The question here is at which biaxial strain in the (0001) plane the band gap of Ga3InSe3S (P3m1) reaches 0.9 eV, within 0.1 eV. Calculations with PBE+D3(BJ) in GPAW are used to answer it. Calculations are available only at the following settings: -2.4, -1.6, -0.8 and 0 %.

The search opens with a run at -2.4 %, which gives 1.2 eV. Starting at the limit of the range, the first run gave too high a value. The remaining settings all lie on one side of it. Of these, -0.8 % comes next. Its run gives 0.9 eV. This is within the tolerance, so the search ends here after two runs.